# Which crystal to pick among single layers that contain sulfur for a target effective hole mass

The goal here is to find, among 12 single layers that contain sulfur, one with an effective hole mass of 0.17 mₑ, within 0.03 mₑ. Candidates were calculated one after another with PBEsol in the unnamed plane-wave code. Earlier calculations give the following values of band gap for the candidates.

```
candidate    band gap (eV)
Bi4Sb2Te7S2            0.7
ZrSeS                  0.4
ScBiSb2S6              0.9
ZrTiS6                 0.5
PtSnSe2S2              0.7
ZrS3                   1.0
Bi4Sb2TeS8             0.7
Hf2TiSnS8              0.5
Pb2SeSO6               3.6
ZrTiSnS6               0.7
ZrHf2TiS8              0.6
HfTiS4                 0.3
```

Earlier results for single layers that contain sulfur show that those with a larger band gap mostly have a larger effective hole mass. This guides the choice of the next candidate. The search begins with Bi4Sb2Te7S2, which gives 0.26 mₑ. Too high, so we looked for a smaller band gap. The choice is ZrHf2TiS8, whose band gap is 0.6 eV, and the result is 0.21 mₑ. Above the target, so the search turns to a smaller band gap. For ZrTiS6, with a band gap of 0.5 eV, the result is 0.42 mₑ. Here ZrTiS6 moved the result away from the target, against expectation from the rule of thumb. The band gap alone does not settle it, and we go on. Since the value is too high, the next candidate should have a smaller band gap. That is ZrSeS, at 0.4 eV, and it yields 0.17 mₑ. The search is finished: this is the crystal that was sought, found after four runs.